For As2Se3 (single layer), we vary the strain along a shortest lattice vector under uniaxial stress until the minimum direct gap matches 1.89 eV within 0.01 eV. All runs use PBE in GPAW 26.7.0. We relax all crystal structures with PBEsol before these calculations. The available settings are limited to -1.6, -0.8, 0, +0.8 and +1.6 %.

Our starting point is 0 %, with a result of 1.83 eV. Since one run alone does not reveal the direction and the value is too low, we try -0.8 % next and obtain 1.79 eV. We switch to the opposite side with a run at +1.6 %, because the last step moves away from the target. The result is 1.89 eV. This satisfies the tolerance, and the search concludes.

The following table collects every run from this section, in the order of execution.

```
strain (%)  minimum direct gap (eV)
0                              1.83
-0.8                           1.79
1.6                            1.89
```